Adjusting strain along [0001] under uniaxial stress to obtain a given mean nearest-neighbour distance for Mg4SiGeO8 (P3m1)

This section determines the strain along [0001] under uniaxial stress at which Mg4SiGeO8 (P3m1) attains a mean nearest-neighbour distance of 1.8041 Å, within 0.0006 Å, using PET-MAD-S 1.6 calculations carried out in UPET 0.3.1. Calculations are available at -1.6, -0.8, 0, +0.8 and +1.6 % and at no other settings.

We begin at 0 %, where the calculation yields 1.8015 Å. The value so far is too low. Since stretching a crystal usually moves its atoms apart, the next setting is +0.8 %, which gives 1.8044 Å. Since this falls within the tolerance, the search is complete.